## Finding the biaxial strain in the (110) plane at which AlPtMo6 (Pm-3) reaches a given in-plane stress

In this exercise we look for the biaxial strain in the (110) plane at which AlPtMo6 (Pm-3) has an in-plane stress of 2.611 GPa, within 0.500 GPa. The calculations are done with PET-OMat-S in UPET. We are restricted to the settings -1.6, -0.8, +0.8 and +1.6 %, and no other runs can be performed.

Our first run is made at -1.6 %, and it gives -5.990 GPa.

At this stage the value is too low. It is known that more stretching needs more tensile stress, and so the setting -0.8 % should bring the value closer to the target. The run gives -2.949 GPa.

The straight line through the two latest runs meets the target at about +0.66 %. Taking the nearest available setting, +0.8 %, we find 2.346 GPa.

This meets the target: at +0.8 % the value is 2.346 GPa, after three runs in all.